**Which of the indium-doped crystals meets the change in volume per atom requirement**

This memo describes a search among 13 indium-doped crystals for a crystal whose change in volume per atom is 1.806 %, within 0.030 %. Each candidate is calculated in turn with r2SCAN in GPAW.

Earlier calculations give the distance to the site's neighbours of each candidate, as listed below.

```
candidate    crystal structure                      defect  mean distance to neighbours (Å)
MgCu4Sn                  F-43m  In-doped, cell of 24 atoms                             2.97
SiC                zinc blende  In-doped, cell of 32 atoms                             2.14
Ti3Al                 P6_3/mmc  In-doped, cell of 24 atoms                             2.91
ZnCdHgTe3                 P3m1  In-doped, cell of 24 atoms                             2.88
MgCd3Se2S2                Cmm2  In-doped, cell of 32 atoms                             2.61
SiGe7                     P3m1  In-doped, cell of 32 atoms                             2.56
Cr2CdSe4                spinel  In-doped, cell of 28 atoms                             2.61
ZrSn3O8                   Immm  In-doped, cell of 24 atoms                             2.15
GeSnO4                 P-42_1m  In-doped, cell of 24 atoms                             2.11
ZnHgTeS                    R3m  In-doped, cell of 28 atoms                             2.61
Al3Ga3As4P2               P3m1  In-doped, cell of 36 atoms                             2.57
Si5GeSn2                 P-42m  In-doped, cell of 32 atoms                             2.58
Ru4Si3Ge                    R3  In-doped, cell of 32 atoms                             2.80
```

Earlier results for indium-doped crystals show that those with a larger distance to the site's neighbours mostly have a smaller change in volume per atom. This guides the choice of candidates. The first candidate is In-doped Ti3Al, and its change in volume per atom comes out at 1.406 %. The result is below the target. We therefore move to a crystal with a smaller distance to the site's neighbours, namely In-doped MgCd3Se2S2 (2.61 Å), which gives 1.725 %. A linear estimate puts the target at a distance to the site's neighbours of about 2.53 Å. Of the remaining crystals, In-doped SiGe7 comes closest with 2.56 Å, and its calculation gives 1.810 %. The result lies within the tolerance, which makes this the crystal the search set out to find.